Calculations with SevenNet-0+D3(BJ) (SevenNet 0.13.0) were run on one candidate after the other to find which of 15 crystals that contain arsenic has a mean nearest-neighbour distance of 1.74 Å, with a tolerance of 0.04 Å.

For each candidate, the known mean atomic mass is given in the following table.

| candidate | mean atomic mass (u) |
|---|---|
| AsI3 (R-3) | 114 |
| Al2Ga2Sb3As (Cm) | 79 |
| CaInAs (P3m1) | 77 |
| Al2AsPO8 (P222) | 24 |
| GaAlAs2 (R3m) | 62 |
| AlGa2InSbAs3 (R3m) | 78 |
| GaSbAs2 (R3m) | 85 |
| TaAsO5 (Pnma) | 48 |
| GaAlAs2 (Cm) | 62 |
| ZnAl2SiAs4 (I-42m) | 56 |
| AlIn2SbAs2 (Imm2) | 88 |
| AlGaSbAs (Cm) | 73 |
| Ga2In2SbAs3 (R3m) | 89 |
| AlAs (wurtzite) | 51 |
| AsPO4 (Pnma) | 28 |

Earlier results for crystals that contain arsenic show that those with a higher mean atomic mass mostly have a larger mean nearest-neighbour distance. This trend guided the choice of candidates. For GaSbAs2, the first candidate, the result is 2.53 Å. The value lies above the target. The search therefore moves to AsPO4, whose mean atomic mass of 28 u is lower, and obtains 1.59 Å. Below target. Next is TaAsO5, chosen for its higher mean atomic mass (48 u), with the result 1.76 Å. This crystal is therefore the one sought, and the search ends here.